## Picking a crystal by formation energy from crystals that contain iron

I go through 11 crystals that contain iron one by one, calculating the formation energy with RPA@r2SCAN in VASP, until one is within 0.08 eV/atom of -2.66 eV/atom. Structure relaxation was done earlier, with r2SCAN. For all candidates the mean atomic mass is known beforehand, as listed here:

\begin{tabular}{lrr}
\hline
candidate & structure & mean atomic mass (u) \\
\hline
FeRuSi4 & P4/mmm & 44.9 \\
CaFeAsF & P4/nmm & 47.5 \\
V2FeMo & Heusler & 63.4 \\
Nb2Fe3Mo & R-3m & 74.9 \\
V2CrFe & Heusler & 52.4 \\
Mn3Fe & Cu3Au type & 55.2 \\
FeSi2 & P4/mmm & 37.3 \\
CaFePF & P4/nmm & 36.5 \\
V2FeW & Heusler & 85.4 \\
Mg3FeO4 & Pm-3m & 24.1 \\
FeSi & CsCl type & 42.0 \\
\hline
\end{tabular}

Earlier results for crystals that contain iron show that those with a higher mean atomic mass mostly have a higher formation energy. I use this to choose the next candidate.

1. The first crystal I calculate is CaFeAsF, with a formation energy of -1.90 eV/atom.
2. That is above the target. I move to a lower mean atomic mass and take CaFePF (36.5 u), which gives -2.04 eV/atom.
3. Since the value is too high, I pick Mg3FeO4, whose mean atomic mass is lower at 24.1 u. Result: -2.61 eV/atom.

It matches -2.66 eV/atom within the tolerance, so this is the crystal I wanted.